Here we search for the biaxial strain in the (100) plane that gives Y2Si2O7 (C2/m) a band gap of 6.46 eV, within 0.01 eV, using HSE06@PBE in GPAW 26.7.0. Before these calculations, the structures had been relaxed with a different method, r2SCAN. Only the settings -3, -2, -1 and 0 % are available for runs.

A first run at -1 % gives 6.61 eV. That is too high, and one run does not show which way to go, so we try 0 %. It gives 6.64 eV.

The result moved away from the target. The next run is on the other side, at -3 %, and gives 6.46 eV. The result is within the tolerance, so no more runs are needed. The search took three runs.